The volume per atom of RbKCl2 (P4/mmm) depends on the strain along [100] under uniaxial stress. Target: 35.244 Å³, tolerance 0.010 Å³. Each run is a PBE calculation in VASP. Runs are possible at 0, +0.5, +1 and +1.5 % only.

First run, at 0 %: 35.177 Å³. Current result: too low. From physics, stretching a crystal usually gives it more volume. So the search moves to +1 %. Result: 35.312 Å³. A straight line through the last two runs reaches the target at about +0.50 %. The nearest available setting is +0.5 %. It gives 35.244 Å³. This falls within the tolerance, and the search is done.